Pressure and the volume per atom of TaNbW2 (F-43m)

Target: a volume per atom of 16.80 Å³ for TaNbW2 (F-43m), within 0.04 Å³. Variable: pressure. Method: r2SCAN in VASP. The set of possible settings is fixed. It consists of 0, 3, 6 and 12 GPa.

The search begins at 12 GPa, with a result of 16.08 Å³.

Because pressure lowers the volume per atom and the current value is too low, the next setting to try is 3 GPa. This yields 16.60 Å³.

By a linear estimate the target lies near -0.5 GPa. The nearest setting available is 0 GPa. Result: 16.79 Å³.

The result is close enough to the target 16.80 Å³. No further run is needed.